**Finding the right biaxial strain in the (001) plane for the volume per atom of AlGaPN (Pmm2)**

We looked for the biaxial strain in the (001) plane that brings the volume per atom of AlGaPN (Pmm2) to 14.581 Å³, with a tolerance of 0.030 Å³, using LDA in SIESTA 5.4.2. The calculations could be done at -2, -1, 0, +1 and +2 % only.

The run at 0 % comes out at 14.859 Å³. So far the value is too high. We know that stretching a crystal usually gives it more volume, so the next step was −1 %, which gave 14.725 Å³. From a straight line through the last two runs we expect the target at about −2.1 %. The nearest setting is −2 %, giving 14.585 Å³. This is close enough to 14.581 Å³, and we are done after three runs.